This search goes through 8 crystals that contain iron to find a density of 9.4 g/cm³, within 0.2 g/cm³. We calculate the density with PBEsol in VASP 6.6.1 for one crystal at a time.

The known mean atomic mass of all candidates appears in the following table.

```
candidate   structure  mean atomic mass (u)
NaLiFe2As2       P4mm                 48.58
FeNiB2         P2_1/c                 34.04
GaFe3B          Pm-3m                 49.61
Fe3Pd4Pt       P4/mmm                 98.54
Fe3Co5           P3m1                 57.78
Fe5Co2Ni3        P2/m                 57.32
Fe3NiAs4           Pm                 65.74
FePd6Sb        P4/mmm                102.02
```

Earlier results for crystals that contain iron show that those with a higher mean atomic mass mostly have a higher density, and this guides the choice of the next candidate.

The search starts with NaLiFe2As2, whose density comes out as 5.0 g/cm³.

This is too low, so the next candidate has a higher mean atomic mass: Fe3Pd4Pt, with 98.54 u. It gives 12.0 g/cm³.

The result lies above the target. We therefore turn to Fe3Co5, whose mean atomic mass of 57.78 u is lower, and obtain 9.4 g/cm³.

This crystal is therefore the one the search looks for.